## Finding the biaxial strain in its plane that gives GeBiSbS4 (single layer) its target film height

We want the biaxial strain in its plane at which the film height of GeBiSbS4 (single layer) comes to 9.46 Å, give or take 0.03 Å, and we are finding it with MACE-MPA-0 in MACE. Only 0, +0.5, +1 and +2 % are open to us as settings for the runs.

At 0 %, the starting point, the result is 9.64 Å. A value that is too high from the very end of the range narrows things down to one side. Our next run therefore used +0.5 %, and it returned 9.58 Å. Right direction, not far enough yet. Going on to +2 %, we get 9.39 Å. From the last two points, a straight line hits the target at roughly +1.45 %. The closest setting on offer is +1 %, with a result of 9.52 Å. No setting meets the tolerance. The neighbours +1 % and +2 % bracket the target of 9.46 Å, with +1 % nearer at 9.52 Å. Drawing a straight line between their results, we would expect 9.46 Å at about +1.46 %.